Goal: the biaxial strain in the (110) plane where AlN (zinc blende)'s volume per atom comes to 10.38 Å³, within 0.03 Å³. Calculations are done with PBE in VASP 6.6.1. Runs are possible only at -1.6, -0.8, 0, +0.8 and +1.6 %.

At +1.6 %, the first run gives 10.92 Å³.
The result is too high. Recall that stretching a crystal usually gives it more volume. We therefore try 0 % and get 10.66 Å³.
The last two runs give a straight line. It reaches the target at about -1.72 %. We run at -1.6 %, the nearest setting, and get 10.40 Å³.
This is within the tolerance of the target value. We stop here after three runs.